Calculations with r2SCAN in the unnamed plane-wave code serve to find the share of Ir replaced by Pt that brings the net spin moment per atom of NiIr4 (R-3m) to 0.186 μB, to within 0.009 μB. Before these calculations, the geometries were relaxed with PBEsol. Calculations are available only at 0, 37.5, 50, 87.5 and 100 %, so the answer must be chosen from these settings.

The search begins at 37.5 % with a value of 0.166 μB. The value is too low so far, and the direction of change is not yet known, so 50 % is tried next. The result is 0.191 μB. With this result inside the tolerance, the search stops.